Using PET-OMat-S in UPET 0.3.1, the density was computed candidate by candidate to find, among 11 crystals of space group Fm-3m, one at 5.02 g/cm³ within 0.30 g/cm³. The following table contains the mean atomic mass of all candidates, which was known in advance.

```
candidate  mean atomic mass (u)
In3Bi                    138.36
Ru3Si                     82.82
Li6MnCl8                  25.35
Cu6PdPt                   85.35
Ba2CaWO6                  59.46
YCd3                     106.53
Li6CoCl8                  25.61
MgZnAg2H6                 31.15
K2AgSbI6                 106.92
Ba2YTaO6                  64.05
BaCaHf2O6                 63.04
```

Among crystals of space group Fm-3m, a higher mean atomic mass had mostly gone with a higher density in earlier results, and this was used to select the next candidate.

First, 2.28 g/cm³ was obtained for Li6MnCl8.

The value lay below the target, and the search moved to a higher mean atomic mass. The candidate Ba2CaWO6, with a mean atomic mass of 59.46 u, gave 6.38 g/cm³.

The value lay above the target, and the search moved to a lower mean atomic mass. The candidate MgZnAg2H6, with a mean atomic mass of 31.15 u, gave 5.03 g/cm³.

The search among crystals ended here, as this candidate matched the target within the tolerance.